I looked among 11 crystals of four elements for a volume per atom of 43.7 Å³, within 0.6 Å³. The volume per atom was calculated for one candidate after another, with LDA in CP2K 2026.2.

Below, each candidate is listed with its known mean atomic mass.

```
candidate	mean atomic mass (u)
Si4GeSn2C (Cm)	54.30
ZnCd2Te2Se (Imm2)	104.06
GaInGe2Te5 (R3m)	107.53
AlGa2In9N12 (P31m)	57.00
CsPbI2Br (P4/mmm)	134.76
AlIn2AsN2 (Imm2)	59.93
ZnCd2Br4F2 (Pmmm)	71.98
Ga8Te3Se3S2 (P3m1)	77.60
Zn3CdHgS5 (R3m)	66.94
GaBSbN (R3m)	54.08
Ga2B2AsN3 (P-6m2)	34.75
```

I relied on a trend seen in earlier results for crystals of four elements: where the mean atomic mass is higher, the volume per atom is mostly larger as well. For the first candidate, Ga8Te3Se3S2, the volume per atom is 25.0 Å³. That is too low, so I turned next to a crystal with a higher mean atomic mass: CsPbI2Br, whose mean atomic mass is 134.76 u. It gives 43.6 Å³. This crystal meets the target of 43.7 Å³, and I ended the search here.